The aim is to find, among 9 crystals of 5 elements, one with an effective electron mass of 0.16 mₑ within 0.01 mₑ. Candidates are calculated one after the other with PBEsol in VASP.

The band gap of each candidate, known from earlier calculations, is listed below.

| candidate | structure | band gap (eV) |
|---|---|---|
| Ge3Sn2TeSe2S2 | Cm | 0.3 |
| Mg4Ga2Ag2Se3S5 | P1 | 1.8 |
| ZnAl3GaCdO8 | R3m | 2.8 |
| Al2In3BSb3P3 | P31m | 0.3 |
| Mg5HgTe2Se3S | Cm | 1.3 |
| KNaTaNbO6 | F-43m | 1.8 |
| Cs2Mg2I3BrCl2 | Pm | 3.7 |
| BaSrZn2S2O2 | Amm2 | 2.2 |
| MgZnCd2Te3S | P1 | 1.1 |

Among crystals of 5 elements, a larger band gap has mostly gone with a larger effective electron mass in earlier results, and the search uses this as a guide. The search begins with ZnAl3GaCdO8. Its effective electron mass is 0.29 mₑ. Being above the target, this calls for a smaller band gap. KNaTaNbO6, at 1.8 eV, gives 0.39 mₑ. Contrary to the rule of thumb, KNaTaNbO6 lies further from the target. The band gap alone does not decide the result, and the search goes on. Being above the target, this calls for a smaller band gap. Ge3Sn2TeSe2S2, at 0.3 eV, gives 0.16 mₑ. This crystal meets the target of 0.16 mₑ within the tolerance, and the search stops.